Using the unnamed code and r2SCAN, we sought the biaxial strain in the (001) plane at which the phonon-limited resistivity at 300 K of TiC (rock salt) comes to 13.4 μΩ cm, with a tolerance of 0.1 μΩ cm. The calculations are limited to -1.6, -0.8, 0, +0.8 and +1.6 %.

The first run, at -1.6 %, gives 10.8 μΩ cm.

With the first run at an extreme setting and its value too low, the search can only continue to one side. 0 % gives 11.8 μΩ cm.

A linear estimate from the last two runs puts the target at about +2.56 %, so we run the closest setting, +1.6 %, and get 13.4 μΩ cm.

The target, 13.4 μΩ cm, is met within tolerance, and the search ends.

The runs described above, in sequence:

| strain (%) | resistivity from phonons at 300 K (μΩ cm) |
|---|---|
| -1.6 | 10.8 |
| 0 | 11.8 |
| 1.6 | 13.4 |